# Control of the Fermi velocity of HfGeSnC (R3m) through the pressure

The question here is at which pressure the Fermi velocity of HfGeSnC (R3m) reaches 7.195 ×10⁵ m/s, within 0.004 ×10⁵ m/s. I answered it with PBEsol calculations in VASP. Only a fixed set of settings could be run, namely 0, 1, 2 and 3 GPa.

A first run at 0 GPa resulted in 7.155 ×10⁵ m/s. Since the first result, taken at the outermost setting, was too low, only one direction was left to explore. The next run used 2 GPa and returned 7.217 ×10⁵ m/s.

From a straight line through the previous two runs, I estimated about 1.3 GPa. The nearest setting available was 1 GPa, where the value came out as 7.196 ×10⁵ m/s. Since this value lies within the tolerance, no further runs were needed, and the search took three runs in total.

The complete sequence of runs is given below.

| pressure (GPa) | mean Fermi velocity (×10⁵ m/s) |
|---|---|
| 0 | 7.155 |
| 2 | 7.217 |
| 1 | 7.196 |